### Ca3SbN (Pm-3m): strain along [001] under uniaxial stress needed for a given transverse strain

Looking for the strain along [001] under uniaxial stress that gives Ca3SbN (Pm-3m) a transverse strain of −0.26 % (within 0.03 %). Using PBEsol in Quantum ESPRESSO. The available settings are -1.6, -0.8, +0.8 and +1.6 %. Nothing in between can be run.

At −1.6 % the value is 0.26 %. The result is too high. From physics, a crystal that is stretched in one direction usually shrinks across it. So the search goes to +0.8 %. It gives −0.13 %. A line through the last two points hits the target near +1.60 %. Closest option is +1.6 %. Got −0.26 %. That is within the tolerance. We stop here.